## Finding the strain along [100] under uniaxial stress at which GeO2 (rutile) reaches a target maximum zone-centre phonon frequency without LO shift

For GeO2 (rutile), we look for the strain along [100] under uniaxial stress that brings the maximum zone-centre phonon frequency without LO shift to 838 cm⁻¹, within 1 cm⁻¹. The runs are done with PBEsol in GPAW 26.7.0. Runs can only be done at -1, 0, +1 and +2 %. Nothing in between is available.

The search begins at 0 %, with a result of 834 cm⁻¹. The value is below the target. To find the direction, a second run is made at +1 %, giving 829 cm⁻¹. From a linear estimate through the last two points, the target lies near −0.8 %. The closest available setting, −1 %, yields 838 cm⁻¹. That is close enough to the target of 838 cm⁻¹, so the search stops here after three runs.